**Data on Pb2TeSe (Cm): band gap versus share of Se replaced by S**

Calculations with PBEsol in GPAW 26.7.0 were used to determine at which share of Se replaced by S the band gap of Pb2TeSe (Cm) comes to 0.68 eV, within 0.01 eV. The calculations start from structures that had already been relaxed with r2SCAN. Runs are available at 0, 33.3, 66.7 and 100 % and at no other settings, which means the setting in question can only be one of these.

The first run, at 0 %, gives 0.57 eV.

With the first run placed at an extreme setting and its result too low, the remaining choices all lay on one side of it. The search therefore continued with 66.7 %, and the result there was 0.64 eV.

The last step went in the right direction but not far enough, so the next run goes further, to 100 %, and gives 0.69 eV.

After three runs, the setting 100 % gives 0.69 eV and thus meets the target of 0.68 eV.

By interpolation between the runs, exactly 0.68 eV would fall at about 93.3 %.